At which biaxial strain in the (001) plane does the minimum direct gap of Al5InWO12 (P1) come to 2.962 eV, within 0.004 eV? Calculations with PBEsol in SIESTA answer this. Each crystal structure had first been relaxed with PBE, and these calculations build on that. Runs are available only at the following settings: -0.5, 0, +0.5 and +1 %.

A first run at +0.5 % yields 2.938 eV. That is too low. One run does not show which way to go, so a second run follows at 0 %. It gives 2.912 eV.

The last two runs, joined by a straight line, give an estimate of about +0.96 %. The next run therefore goes to +1 %, the nearest available setting, giving 2.961 eV. That is within the tolerance, so the search ends here.